### Searching among crystals of space group Cm for a crystal with a chosen density

Target for this search: a density of 4.577 g/cm³, within 0.100 g/cm³, among 10 crystals of space group Cm. Candidates are calculated in turn with MACE-MPA-0 in MACE 0.3.16. Known values of mean atomic mass for the candidates are collected below.

| candidate | mean atomic mass (u) |
|---|---|
| Al7GaN8 | 23 |
| Ge2BiSbTe4Se | 118 |
| Al3B3Bi2SbAs3 | 73 |
| Si5Ge2 | 41 |
| SiC | 20 |
| GeSnSb2TeSe4 | 98 |
| MgZrS3 | 42 |
| AlGa3P2N2 | 41 |
| InBSb2 | 92 |
| In5Sb2P3 | 91 |

In earlier results for crystals of space group Cm, mean atomic mass and density mostly rise together: a higher mean atomic mass goes with a higher density. This guides the choice.

1. A first calculation on SiC yields 3.077 g/cm³.
2. The value lies below the target. A candidate with a higher mean atomic mass is needed. Al3B3Bi2SbAs3, at 73 u, gives 5.562 g/cm³.
3. From the last two results, a straight line points to a mean atomic mass of about 52 u. Closest to that is MgZrS3, with 42 u, which gives 3.130 g/cm³.

Closest so far is Al3B3Bi2SbAs3, at 5.562 g/cm³. Based on the results and the search rule, the wanted mean atomic mass lies between 42 u and 73 u, but none of the candidates still untried falls there. The search is therefore closed without a match.